Goal: among 12 crystals that contain zinc, one with a minimum direct gap of 1.368 eV, within 0.060 eV. The minimum direct gap is calculated per candidate with LDA in SIESTA 5.4.2. All structures had been relaxed beforehand with PBEsol. The following table gives the known mean atomic mass for each candidate.

| candidate | structure | mean atomic mass (u) |
|---|---|---|
| MgZn2Se2S | Cmc2_1 | 57.5 |
| Mg5ZnO6 | Cmmm | 23.6 |
| Mg2ZnO3 | P-3m1 | 27.0 |
| Zn2SiGeN4 | Pc | 35.9 |
| ZnS | P6_3mc | 48.7 |
| ZnSiN2 | R-3m | 30.4 |
| Zn2Al3GaO8 | Cm | 29.2 |
| Mg4Zn3O7 | Cm | 29.0 |
| MgZnGe2O6 | R3 | 33.1 |
| ScZnInO4 | R3m | 41.3 |
| Mg2Zn3CdO6 | P31m | 37.8 |
| MgZn2O3 | Cmc2_1 | 33.8 |

The search is guided by earlier results for crystals that contain zinc: where the mean atomic mass is higher, the minimum direct gap is mostly smaller.

The search begins with MgZn2O3, which gives 1.642 eV. Since the value is above the target, the next choice is Mg2Zn3CdO6, whose mean atomic mass is higher at 37.8 u. The result is 1.353 eV. The search ends with this crystal, which meets the target after two runs.